For Al2GaAs2P (Cm), the thickness of a film with (010) faces is to be found at which the ionisation energy comes to 5.290 eV ± 0.005 eV. Each setting is calculated with AM05 in Quantum ESPRESSO. Before these calculations, the crystal structures had been relaxed with PBE. We can perform runs at 4, 6, 8 and 10 Å, but at no other settings.

At 6 Å, the starting point, the calculation gives 5.302 eV.

The value lies above the target, and a single point does not tell the direction, so we try 8 Å next and obtain 5.289 eV.

This value satisfies the tolerance, so the protocol stops at this point.